This section seeks the thickness of a film with (10-10) faces that brings the minimum direct gap of CdO (wurtzite) to 0.154 eV within 0.020 eV, using a series of PBEsol calculations in the unnamed code. The set of settings at which calculations were possible is limited to 6.3, 9.4, 12.6 and 15.7 Å.

The starting point is 12.6 Å, for which the calculation returns 0.243 eV. This value is too high. Since a single run does not indicate in which direction to proceed, a second calculation is made at 15.7 Å, which yields 0.166 eV. This lies within the tolerance around the target of 0.154 eV, and the search ends after two runs.